The task was to find which of 14 crystals that contain strontium had a bulk modulus of 60.29 GPa, within 3.00 GPa. The bulk modulus was calculated with PET-OMat-S in UPET 0.3.1 for one candidate at a time. We started from the mean nearest-neighbour distance of the candidates, which earlier calculations had already provided, as given below.

```
candidate	structure	mean nearest-neighbour distance (Å)
Sr3As2	Fdd2	3.098
SrVP2	I4/mmm	2.646
Sr2Zn5Ag5	P6mm	2.801
SrCa3LiGaAs4	Cm	2.709
SrCaH4	Pmn2_1	2.359
SrScMnFeO6	R3	2.025
SrZnCuGe2	I-4m2	2.702
Sr2Cd5Pt5	P-6m2	2.884
RbKBaSr5	Amm2	4.313
SrLaNi2S6	Fm-3m	2.471
BaSrLi2Bi2	P-3m1	3.125
SrVAs2	I4/mmm	2.749
SrTiNi2P2	R3m	2.403
SrPt2O6	P-31m	2.056
```

Previous results for crystals that contain strontium pointed to a lower bulk modulus in those with a larger mean nearest-neighbour distance, and this served as the guide for the search.

The calculation for the first candidate, SrVAs2, gave 64.47 GPa. Because the last result was too high, Sr2Zn5Ag5, with a larger mean nearest-neighbour distance of 2.801 Å, was calculated next and gave 58.23 GPa. This crystal met the requirement, and no further candidates were checked.